To determine the volume per atom at which Mg (fcc) attains a pressure of −2.9 GPa, within 0.4 GPa, a series of revPBE calculations was carried out in the unnamed code. Calculations are available only at 20.898, 22.798, 24.698 and 26.597 Å³, so the search is confined to these settings.

At 20.898 Å³, the initial run yields 5.6 GPa. It is known that a smaller volume means a higher pressure. As the result so far was too high, the search continued with 22.798 Å³, yielding 1.5 GPa.

The straight line connecting the two latest results crosses the target at about 24.8 Å³, and the nearest available choice, 24.698 Å³, gives −1.2 GPa. According to a linear estimate from the last two runs, the target lies near 25.9 Å³. At 26.597 Å³, the nearest setting available, the calculation yields −3.0 GPa. That result falls within the tolerance, which brought the search to an end.